# Searching among films with (001) faces that contain oxygen for a target minimum direct gap

The task is to find, among 10 films with (001) faces that contain oxygen, a crystal with a minimum direct gap of 0.9 eV, within 0.1 eV. Candidates are calculated one after another with r2SCAN+rVV10 in the unnamed code. For each candidate, the mean nearest-neighbour distance has already been calculated. These values are collected in the following table.

| candidate | crystal structure | film | mean nearest-neighbour distance (Å) |
|---|---|---|---|
| ZrSiO4(001) | I4_1/a | 10.5 Å | 1.73 |
| ZnGeO3(001) | Pnma | 10.0 Å | 1.90 |
| BaMoO4(001) | I4_1/a | 6.3 Å | 1.92 |
| MgO(001) | rock salt | 12.6 Å | 2.09 |
| TaInO4(001) | P2/c | 10.4 Å | 1.93 |
| ZnMoO4(001) | P2/c | 9.7 Å | 1.81 |
| BeO(001) | P4_2/mnm | 12.1 Å | 1.59 |
| CdO(001) | P4_2/mnm | 7.2 Å | 2.11 |
| TiO2(001) | I4_1/amd | 21.5 Å | 1.93 |
| MoPbO4(001) | I4_1/a | 12.0 Å | 1.89 |

Among films with (001) faces that contain oxygen, a larger mean nearest-neighbour distance has mostly been found together with a smaller minimum direct gap in earlier results. The search makes use of this.

1. Starting with BaMoO4(001), the minimum direct gap is found to be 4.4 eV.
2. The result exceeds the target. The next candidate therefore has a larger mean nearest-neighbour distance: CdO(001) (2.11 Å), which gives 0.8 eV.

With this value the target of 0.9 eV is met within the tolerance, and this crystal is taken as the one sought.